This section seeks, among 12 crystals of space group C2/m, one whose volume per atom is 22.989 Å³ within 0.700 Å³. Each candidate is calculated in turn with PBEsol in GPAW.

For all candidates, the known mean atomic mass is given in the following table.

```
candidate     mean atomic mass (u)
Cd2Pb3Te5                   148.44
AlRuBi2O6                    64.20
Sr2PtTeO6                    59.39
TiTaSi4                      56.86
AgMo7                        97.44
Sr2HfSnN4                    66.06
Hg2P3                        98.82
Bi2Sb2Te3Se3                128.12
Cs4NiPdSb4                  118.38
NbW4                        165.65
Na2LiY3S6                    42.67
Li3Zn2Bi2                    81.36
```

For crystals of space group C2/m, earlier results indicate that a higher mean atomic mass usually comes with a larger volume per atom. The search uses this as a guide.

With Li3Zn2Bi2 as the first candidate, the result is 19.721 Å³. To bring the value up, the next candidate is AgMo7, whose mean atomic mass is higher at 97.44 u. The result is 15.462 Å³. Against the rule of thumb, AgMo7 lands further from the target, which shows that mean atomic mass alone does not decide the outcome. The search goes on. Next comes Bi2Sb2Te3Se3, chosen for its higher mean atomic mass of 128.12 u because the last result was too low, and it yields 29.981 Å³. According to a linear estimate from the last two results, the target lies at a mean atomic mass of about 113.35 u. Among those left, Cs4NiPdSb4 is nearest (118.38 u) and gives 36.896 Å³. Contrary to expectation, the value for Cs4NiPdSb4 moves away from the target. Clearly mean atomic mass is not the only factor, and the search continues. Since the value is too high, a crystal with a lower mean atomic mass is chosen next. This is Hg2P3, with 98.82 u, and it gives 22.749 Å³. Here the tolerance is met, and this crystal is the one that was looked for.